Among 8 crystals that contain tungsten, which one has a maximum zone-centre phonon frequency without LO shift of 196 cm⁻¹, to within 20 cm⁻¹? Candidates are calculated one after the other with PBEsol in the unnamed plane-wave code. The mean atomic mass is already known for each candidate and is listed in the following table.

```
candidate          mean atomic mass (u)
TiAgRuW (P4mm)                    110.2
Ti2AlW (P4_2/mmc)                  76.6
RuWN (P4/nmm)                      99.6
Ti2TaNbW4 (P2/m)                  138.1
WMoSiC (Pmm2)                      80.0
TaCuW2 (F-43m)                    153.0
VWN2 (Imm2)                        65.7
Ta2W3C5 (P-6m2)                    97.3
```

Among crystals that contain tungsten, a higher mean atomic mass has mostly been found together with a lower maximum zone-centre phonon frequency without LO shift in earlier results, and the search is directed accordingly. For TiAgRuW, the first crystal considered, the calculation gives 260 cm⁻¹. As the result is too high, a candidate with a higher mean atomic mass is taken next. For Ti2TaNbW4 (138.1 u), the calculation gives 271 cm⁻¹. The outcome for Ti2TaNbW4 runs against the rule of thumb, as it moves away from the target. The mean atomic mass is therefore not a complete guide, and further candidates are considered. Since the result exceeds the target, the next candidate should have a higher mean atomic mass. TaCuW2, at 153.0 u, is selected and yields 188 cm⁻¹. This crystal is therefore the one sought, and the search ends after three runs.